### Finding the pressure that gives MgCdC12 (P6/mmm) the required lattice parameter c

We want the pressure at which MgCdC12 (P6/mmm) has a lattice parameter c of 8.8214 Å, to within 0.0600 Å. The runs below use PBEsol in GPAW. Keep in mind that the calculations are available at 5, 10, 15 and 20 GPa and at no other settings.

The first run, at 15 GPa, gives 8.4729 Å.

At this point the result is too low. It is known that pressure usually shortens the lattice parameters. Following that, the next run uses 10 GPa, and the value there is 8.8262 Å.

That meets the target within the tolerance, which ends the search after two runs.

Exactly 8.8214 Å corresponds, by interpolation between the runs, to about 10.07 GPa.